The task is to identify which of 11 crystals of four elements reaches a shear modulus of 78.86 GPa within 4.00 GPa. Calculations with PET-OMAD-S in UPET 0.3.1 treat one candidate at a time. For each candidate, the mean nearest-neighbour distance is known from earlier calculations and is given below.

```
candidate           mean nearest-neighbour distance (Å)
PtSn3SeS7 (R3m)                                    2.47
GeSnTeS (R3m)                                      2.79
Al3In3As5P (P3m1)                                  2.49
ZrHfTiN3 (P-6m2)                                   2.20
Y2Sc2InN5 (I4/mmm)                                 2.25
ScAlInN3 (Cc)                                      1.97
YSc2BN4 (I4/mmm)                                   1.88
Al3Ga2As2P3 (Cm)                                   2.38
Si3SnPbC3 (Pm)                                     2.04
HgSnTeSe (P4/mmm)                                  2.89
Nb2W2Si3Ge (Pmm2)                                  2.55
```

Within crystals of four elements, earlier results link a larger mean nearest-neighbour distance to a smaller value of shear modulus in most cases. The candidates are chosen accordingly.

The calculation for Al3In3As5P, taken first, yields 29.02 GPa. Too low a value calls for a smaller mean nearest-neighbour distance, so Si3SnPbC3 (2.04 Å) follows. It gives 28.86 GPa. The value for Si3SnPbC3 departs from the expected trend and moves away from the target. This shows that the mean nearest-neighbour distance is not the sole influence. The search continues. Because the result is too low, YSc2BN4 is calculated next. Its mean nearest-neighbour distance of 1.88 Å is smaller, and it yields 76.37 GPa. With this result the search for a crystal matching 78.86 GPa is complete.